At which strain along [010] under uniaxial stress does the volume per atom of Al8AsP7 (Pmm2) reach 21.051 Å³, within 0.010 Å³? We answer this with MACE-MPA-0 calculations in MACE. For this question, the workflow performs runs at -1, 0, +1 and +2 % and at no intermediate setting.

The search begins at 0 %, with a result of 20.970 Å³. The current result is too low, and stretching a crystal usually gives it more volume. The next run therefore uses +2 % and yields 21.136 Å³. A straight line through the two latest results meets the target near +1.0 %, so the next run uses +1 % and returns 21.056 Å³. This value falls within the tolerance, and the search concludes.